The task: find the biaxial strain in the (001) plane that gives ZnCd3Te4 (Cm) a density of 5.658 g/cm³, within 0.020 g/cm³. We calculate with PBEsol in VASP. We restrict the search to the settings we can compute, which are -3, -1.5, 0, +1.5 and +3 %.

The search starts at -3 %, with a result of 5.987 g/cm³. Here stretching a crystal usually lowers its density. Our result is too high, so 0 % is the sensible next step. It yields 5.815 g/cm³. We draw a straight line through the last two results. It hits the target near +2.7 %. We run at +3 %, the closest setting, and get 5.672 g/cm³. This lies within the tolerance of the target, so the search ends.